Candidates: 9 crystals that contain indium. Target minimum direct gap 1.015 eV ± 0.050 eV. One calculation per candidate, HISS, the unnamed code.

Known values of volume per atom from previous calculations, per candidate:

| candidate | structure | volume per atom (Å³) |
|---|---|---|
| GaIn6P7 | R3 | 24.4 |
| AlIn6Sb7 | R3 | 33.5 |
| GaIn6As7 | R3 | 27.0 |
| LuIn3C3 | P6_3/mmc | 15.6 |
| AlGa4InN6 | Cmmm | 9.6 |
| ScIn3C3 | P6_3/mmc | 15.1 |
| GaIn6Sb7 | R3 | 33.4 |
| YIn3C3 | P6_3/mmc | 15.9 |
| In6BSb7 | R3 | 31.3 |

Guide for the search: in earlier results for crystals that contain indium, minimum direct gap mostly falls as volume per atom rises, a larger volume per atom going with a smaller minimum direct gap.

The first candidate, LuIn3C3, gives 1.525 eV. Above target. The next candidate, GaIn6P7, has a larger volume per atom of 24.4 Å³ and returns 2.045 eV. Away from the target with GaIn6P7, contrary to what volume per atom suggested. Continuing the search. We are above the target, so we move to a larger volume per atom and take AlIn6Sb7 (33.5 Å³). The result is 1.000 eV. This crystal fits. No further candidates checked.